Finding a given density among crystals that contain oxygen

Which of 11 crystals that contain oxygen has a density of 6.9 g/cm³, within 0.2 g/cm³? The density is calculated with SCAN+rVV10 in VASP, one candidate at a time.

Each candidate's mean atomic mass is already available. The table shows it:

```
candidate  structure  mean atomic mass (u)
YAuO2           R-3m                  79.5
LiO         P4_2/mmc                  11.5
LaYGa2O6         R32                  46.3
TiBiO3          R-3c                  61.0
LaGaO3          R-3c                  51.3
ScTaSn2O6      Fm-3m                  55.9
ZnO         wurtzite                  40.7
HfSiO4         F-43m                  45.1
TiSn3O8         C222                  44.3
ZrO2        P4_2/nmc                  41.1
TiTaPb2O6     P4/mmm                  73.9
```

The choice is guided by earlier results. For crystals that contain oxygen, a higher mean atomic mass mostly means a higher density. First comes HfSiO4. The calculated density is 3.3 g/cm³. Below target. We move to a higher mean atomic mass and calculate TiTaPb2O6, at 73.9 u. This gives 9.7 g/cm³. The last two results, joined by a straight line, suggest a mean atomic mass of about 61.3 u. Next is TiBiO3, whose mean atomic mass of 61.0 u comes nearest. It gives 8.4 g/cm³. A straight line through the two latest results hits the target at a mean atomic mass of roughly 46.1 u. The best match left is LaYGa2O6 with 46.3 u. Its value is 6.8 g/cm³. This crystal meets the target. No further candidates are needed.